We look for the strain along [0001] under uniaxial stress that brings the transverse strain of Mg2Cd3Te5 (R3m) to 0.61 %, to within 0.06 %, with PET-MAD-S 1.6 calculations run in UPET. No setting other than -2, -1, +1 and +2 % can be run.

At +2 %, the first result is -0.60 %. The current result is too low. Because a crystal that is stretched in one direction usually shrinks across it, the step goes to -1 %. It gives 0.30 %. A straight line through the last two results points to roughly -2.0 %. We take -2 %, the nearest setting available, and get 0.62 %. That meets the target 0.61 % within the tolerance. Search complete after three runs.